### Screening point defects in crystals that contain silicon by maximum gap near the Fermi level

The question now is which of 12 point defects in crystals that contain silicon has a maximum gap near the Fermi level of 2.596 eV, to within 0.100 eV. I calculate the maximum gap near the Fermi level with r2SCAN in the unnamed code, one candidate at a time.

The table below lists the distance to the site's neighbours of every candidate, taken from earlier calculations.

```
candidate   crystal structure                      defect  mean distance to neighbours (Å)
MgZnSi2N4                  Pc   C-doped, cell of 32 atoms                           1.8158
SiC                    P6_3mc  In-doped, cell of 32 atoms                           2.1194
SrSiO3       cubic perovskite  Sn-doped, cell of 40 atoms                           1.9997
SiSn6O8                 F-43m  Fe-doped, cell of 60 atoms                           1.8858
Hf3SiO8                  Immm  Nb-doped, cell of 48 atoms                           2.0602
CdCuAgSiS4                I-4  Br-doped, cell of 32 atoms                           2.8413
Sr3SiO                   Pnma  As-doped, cell of 40 atoms                           3.3979
Cd2Si2As3P                 C2  Se-doped, cell of 32 atoms                           2.6022
ZnCu2SiS4              Pmn2_1  Ge-doped, cell of 32 atoms                           2.2422
ZnSiN2                 Pna2_1  Sn-doped, cell of 32 atoms                           2.0136
ZnAg2SiTe4                I-4   I-doped, cell of 40 atoms                           2.9206
ZnCdSi2P4                 I-4  Au-doped, cell of 40 atoms                           2.4266
```

For point defects in crystals that contain silicon, I know from earlier results that the maximum gap near the Fermi level mostly falls as the distance to the site's neighbours rises. Where I need a smaller maximum gap near the Fermi level, I pick a candidate whose distance to the site's neighbours is larger. For Sn-doped ZnSiN2, the first candidate, I find 3.304 eV. Too high, then. I move to Au-doped ZnCdSi2P4, whose distance to the site's neighbours is larger at 2.4266 Å, and get 1.222 eV. A linear estimate from the last two runs gives a distance to the site's neighbours of about 2.1540 Å. The closest candidate still available is In-doped SiC, at 2.1194 Å, and it comes out at 1.991 eV. Too low, then. I move to Nb-doped Hf3SiO8, whose distance to the site's neighbours is smaller at 2.0602 Å, and get 2.645 eV. That is within the tolerance, so this is the crystal I was looking for.